## Finding the strain along [001] under uniaxial stress at which B8SbAsP6 (Amm2) reaches a set minimum direct gap

At which strain along [001] under uniaxial stress does the minimum direct gap of B8SbAsP6 (Amm2) reach 0.93 eV, within 0.02 eV? r2SCAN calculations in VASP answer this. No setting other than -3.6, -2.4, -1.2 and 0 % can be run.

Run one, at 0 %: 1.35 eV.

The opening run, at an extreme setting, gave too high a value. That leaves settings on a single side. Next is -1.2 %, with a result of 1.28 eV.

The step helped but did not reach the target. A run further on, at -2.4 %, yields 1.10 eV.

By a linear estimate the target lies at about -3.5 %. The run at -3.6 %, the nearest setting, gives 0.92 eV.

This matches the target within the tolerance. The search ends here, after four runs.